The question is which of 15 crystals that contain strontium has a volume per atom of 12.359 Å³, within 0.500 Å³. I calculated candidates one at a time using PET-OMat-S in UPET 0.3.1.

The table below lists the mean atomic mass of each candidate, which was already known.

| candidate | mean atomic mass (u) |
|---|---|
| RbSrLaTeO6 (F-43m) | 53.6 |
| SrNiWPbO6 (F-43m) | 63.3 |
| SrZnPdSi2 (I-4m2) | 63.1 |
| SrEuAl8 (Cmmm) | 45.5 |
| Sr3Ir2S7 (C2/m) | 72.6 |
| Cs2Ba3Sr3 (R3m) | 117.6 |
| SrNi2As2 (P4/nmm) | 71.0 |
| SrAg2S2 (I4_1/amd) | 73.5 |
| SrVInO4 (I4mm) | 45.3 |
| Sr3TiMoO7 (I4mm) | 43.2 |
| Sr2VO4 (I4/mmm) | 41.5 |
| BaSrZrTiO6 (Pmmm) | 46.0 |
| Sr2CaReS6 (I4/m) | 59.4 |
| SrZnPdGe2 (I-4m2) | 80.9 |
| NaSr2LaTi4O12 (P-42m) | 36.0 |

Earlier results for crystals that contain strontium show that those with a higher mean atomic mass mostly have a larger volume per atom. I used this to guide the choice. I started with SrVInO4, which gives 13.383 Å³. Since the result is above the target, I picked Sr3TiMoO7, with a lower mean atomic mass of 43.2 u. Its result is 13.754 Å³. For Sr3TiMoO7 the value went the wrong way despite its mean atomic mass. The rule of thumb does not hold every time, and I carried on. To bring the value down I chose Sr2VO4, with a lower mean atomic mass (41.5 u). It gives 13.855 Å³. The result for Sr2VO4 moved away from the target, against the rule of thumb, so mean atomic mass is not all that counts. I continued the search. To bring the value down I chose NaSr2LaTi4O12, with a lower mean atomic mass (36.0 u). It gives 12.028 Å³. That is close enough to 12.359 Å³, so the search ends with this crystal.